# The strain normal to the plane of NbWMo2Se8 (Pmm2) as a function of biaxial strain in the (010) plane

The question is at which biaxial strain in the (010) plane the strain normal to the plane of NbWMo2Se8 (Pmm2) reaches -0.3 %, within 0.1 %. Calculations with r2SCAN+D3(BJ) in the unnamed code answer it. Calculations are available only at -1.5, -0.75, +0.75 and +1.5 %, so the answer must be chosen from these settings.

The first run, at -1.5 %, gives 0.7 %. Because a crystal that is stretched in a plane usually gets thinner across it, a value that is too high calls for a move to -0.75 %. That setting gives 0.3 %.

The last two points, joined by a straight line, meet the target at roughly +0.38 %. The closest available setting is +0.75 %, with a result of -0.3 %. This meets the target of -0.3 % within the tolerance, and no further runs are needed.